Search for a target linear thermal expansion coefficient at 300 K among crystals of space group P-3m1

From a set of 8 crystals of space group P-3m1, a crystal with a linear thermal expansion coefficient at 300 K of 15.90 ×10⁻⁶/K, within 0.50 ×10⁻⁶/K, is to be found. For this, PET-OMAD-S calculations in UPET are carried out on one candidate after another.

The Debye temperature of each candidate is known from earlier calculations and is listed below.

```
candidate  elastic Debye temperature (K)
BeAl2Rh3                           496.2
CaZn2As2                           315.2
Hf2TiN3                            539.1
SrIn2H2                            253.7
TiAl                               504.2
SiGe                               410.6
Be2AlRh3                           500.1
Ga3Ni2                             389.8
```

Earlier results show a trend for crystals of space group P-3m1: those with a higher Debye temperature mostly have a smaller linear thermal expansion coefficient at 300 K. Candidates are chosen with this in mind.

Beginning with BeAl2Rh3, the calculation yields a linear thermal expansion coefficient at 300 K of 9.38 ×10⁻⁶/K. Since the value falls short of the target, the next candidate should have a lower Debye temperature. The calculation for Ga3Ni2, whose Debye temperature is 389.8 K, gives 14.99 ×10⁻⁶/K. The result lies below the target. Moving to a lower Debye temperature, the next candidate is CaZn2As2 (315.2 K), which gives 15.83 ×10⁻⁶/K. The crystal thus meets the target of 15.90 ×10⁻⁶/K, and the search concludes.